This search looks among 11 crystals that contain lithium for one whose formation energy equals -0.735 eV/atom, within 0.070 eV/atom. Candidates are calculated one after the other with HSE06 in VASP. For all candidates, the mean atomic mass is available before the search begins. The values are as follows.

| candidate | structure | mean atomic mass (u) |
|---|---|---|
| LiVO3 | R-3 | 21 |
| LiAlCd2Te4 | I-42m | 96 |
| LiTaSe3 | R3c | 85 |
| LiMg2GaS4 | I-42m | 32 |
| LiLaO2 | P6_3/mmc | 44 |
| KLiCdTe2 | I-4m2 | 83 |
| Li6NCl3 | P-3m1 | 16 |
| LiGaHg2Te4 | I-4 | 124 |
| LiGaS2 | I-42d | 35 |
| BaLi2O2 | I4_1/amd | 37 |
| LiGaSeS | I2_12_12_1 | 47 |

For crystals that contain lithium, earlier results indicate that the formation energy is mostly higher where the mean atomic mass is higher. The search uses this to decide which candidate to try.

For the first candidate, LiGaHg2Te4, the calculation gives -0.510 eV/atom. The result is above the target. The search therefore moves to a crystal with a lower mean atomic mass, LiAlCd2Te4 (96 u), which gives -0.721 eV/atom. This crystal is the one that was looked for, so the search ends here.